The aim is the strain along [1-100] under uniaxial stress giving WMo3N4 (P-6m2) a volume per atom of 9.91 Å³, within 0.01 Å³, found by LDA calculations in VASP 6.6.1. The computed data cover only the settings 0, +1, +2 and +3 %.

At +2 % the result is 9.86 Å³.

With the current value too low, the search moves to +3 %, because stretching a crystal usually gives it more volume. This setting gives 9.91 Å³.

This is within the tolerance of the target, and the search ends.